## Finding the biaxial strain in the (001) plane that gives Ga3AlAs4 (Pm) a prescribed mean nearest-neighbour distance

At what biaxial strain in the (001) plane does the mean nearest-neighbour distance of Ga3AlAs4 (Pm) come to 2.4478 Å? A result within 0.0020 Å is accepted, and each run is made with GFN1-xTB in tblite 0.8.0. It is assumed that runs are possible at -1, 0, +1 and +2 % and at no other settings.

A starting value of 2.4616 Å is obtained at 0 %. The next setting is fixed by the observation that stretching a crystal usually moves its atoms apart. As the present value is too high, the run is made at -1 %. It gives 2.4472 Å. This value is accepted, as it lies within the tolerance of the target.